Screening crystals of the NiAs type for a given lattice parameter a

Aim: among 11 crystals of the NiAs type, find one with a lattice parameter a of 3.7218 Å (tolerance 0.0300 Å). Each candidate is calculated in turn with LDA, using GPAW. Before starting, the mean atomic mass of each crystal is available, as follows.

```
candidate  mean atomic mass (u)
RhB                          57
AlN                          20
PdS                          69
GaSe                         74
TiAs                         61
CoTe                         93
GaN                          42
AlP                          29
GaS                          51
GaBi                        139
AlAs                         51
```

Within crystals of the NiAs type, earlier results suggest that a higher mean atomic mass mostly means a larger lattice parameter a. Candidates picked with that in mind.

Began with TiAs and got 3.5764 Å. Going to a higher mean atomic mass because the value is too low: GaSe, mean atomic mass 74 u, result 3.7136 Å. Match found: this is the crystal that was looked for. Search closed.